For Sc2P3H3O9 (P6_3/m), the biaxial strain in the (0001) plane is varied until the minimum direct gap comes to 4.634 eV within 0.007 eV. Method: PBE, program: VASP 6.6.1. No settings other than 0, +1.2, +2.4 and +3.6 % can be run.

Starting at 0 %, a value of 4.682 eV is found. +1.2 % was chosen next, because the first run, made at one end of the range, had given a value that was too high and left settings on only one side. It gave 4.636 eV. This falls within the tolerance, so no further settings were tried.